The task is to determine the share of Se replaced by S that brings the lattice parameter b of GaSb3Te2Se4 (Cm) to 4.030 Å, allowing a deviation of 0.008 Å. Each run is a vdW-DF-C09 calculation in SIESTA. Consider only 0, 25, 50, 75 and 100 %, since runs at any other setting are not possible here.

The first run, at 50 %, gives 4.013 Å. The value is below the target, and a single point gives no direction. We therefore try 75 %, which gives 3.991 Å.

A linear estimate based on the last two runs gives about 31 %. At 25 %, the nearest available setting, the result is 4.051 Å. Result. Between 25 % and 50 % there is no further setting, and the target 4.030 Å lies between their results. Neither is within the tolerance. The best available choice is 50 %, which gives 4.013 Å. Interpolating linearly, the target corresponds to about 39 %.